# Determination of the pressure at which Al2Co (P-3m1) attains a prescribed mean nearest-neighbour distance

The pressure at which the mean nearest-neighbour distance of Al2Co (P-3m1) attains 2.4359 Å, to within 0.0020 Å, is to be determined. For this purpose, calculations are carried out with MACE-MPA-0 using MACE. The settings open to calculation are restricted to 0, 2, 4 and 8 GPa.

The search is begun at 2 GPa, where 2.4265 Å is obtained.

Because the current result is too low and pressure usually brings the atoms closer together, the search proceeds to 0 GPa. The value found there is 2.4355 Å.

Since this falls within the tolerance, the search is complete, two runs having been made.